The question here is which of 10 films that contain chlorine has an electron affinity of 1.23 eV, within 0.10 eV. The electron affinity is calculated with PBEsol in GPAW 26.7.0, one candidate at a time.

For each candidate, the mean nearest-neighbour distance from earlier calculations is as follows.

```
candidate         crystal structure                     film  mean nearest-neighbour distance (Å)
Cs5Br2Cl3(110)                    –  14 Å, Br at the surface                               3.5234
Cd4BiPCl2(11-20)                  –   9 Å, Bi at the surface                               2.5491
CsCl(110)                         –  14 Å, Cl at the surface                               3.4882
KCl(001)                  rock salt                    6.2 Å                               3.0834
Rb2TiCl6(111)                 Fm-3m                   22.8 Å                               2.5860
BaSrCl4(101)                 P4/mmm                    8.2 Å                               3.0122
AgBi2S3Cl(010)               P2_1/m                    7.9 Å                               2.5349
CaBrCl(111)                       –   8 Å, Br at the surface                               2.9034
NaCl(001)                 rock salt                   14.0 Å                               2.7780
Ga2AsCl(100)                 Pmn2_1                    8.0 Å                               2.4061
```

We rely on a trend seen in earlier results for films that contain chlorine. Those with a larger mean nearest-neighbour distance mostly have a smaller electron affinity.

1. First we calculate NaCl(001), which gives 1.66 eV.
2. The result lies above the target, so the search moves to a larger mean nearest-neighbour distance. CaBrCl(111), at 2.9034 Å, gives 2.54 eV.
3. With CaBrCl(111) the value moved the wrong way, despite its mean nearest-neighbour distance. Other factors matter too, and the search goes on. Since the result exceeds the target, the next choice is KCl(001), whose mean nearest-neighbour distance of 3.0834 Å is larger. It yields 1.23 eV.

This crystal meets the target of 1.23 eV, and the search stops after three runs.